Out of 15 crystals that contain aluminium, which one comes to a density of 9.613 g/cm³, within 0.200 g/cm³? We check the candidates one after another with r2SCAN in VASP.

To guide the search, the mean atomic mass of each candidate is listed below:

```
candidate    structure  mean atomic mass (u)
Al3Ga3As2N4       Pmm2                  41.3
ScAlB2N4          P3m1                  18.7
Al4Sb3P            R3m                  63.0
AlGa2InO6           R3                  37.7
AlGaIn3N5          R3m                  51.1
AlCuTe2          P-4m2                  86.4
MgHfAl2O6          R32                  35.3
Al3InN4         I4/mmm                  31.5
Al3Cu4Ag3         P3m1                  65.9
Al3InP2O10          P1                  26.1
AlWMo2            P2/m                 100.7
TiAlRu2        Heusler                  69.2
Al3NiCu          P-3m1                  40.6
Al4CoNiRu2        Cmmm                  53.5
LaAlHg2        Heusler                 141.8
```

Past results for crystals that contain aluminium point the way, since a higher mean atomic mass in these crystals has mostly come with a higher density.

First up is Al4Sb3P, and its density is 3.855 g/cm³.

That falls short of the target, which points to a higher mean atomic mass. The choice is LaAlHg2, with a mean atomic mass of 141.8 u, and it comes out at 9.633 g/cm³.

This is the crystal we were looking for.